At which biaxial strain in the (0001) plane does the in-plane stress of AlGa5P6 (P3m1) reach -2.023 GPa, within 0.200 GPa? We answer this with PBE calculations in the unnamed code. For this question, the workflow performs runs at -1, -0.5, +0.5 and +1 % and at no intermediate setting.

A first run at +0.5 % returns 0.921 GPa. The value so far is too high. Since more stretching needs more tensile stress, the search moves to -1 %, which gives -1.943 GPa. This lies within the tolerance of the target, so the search ends here.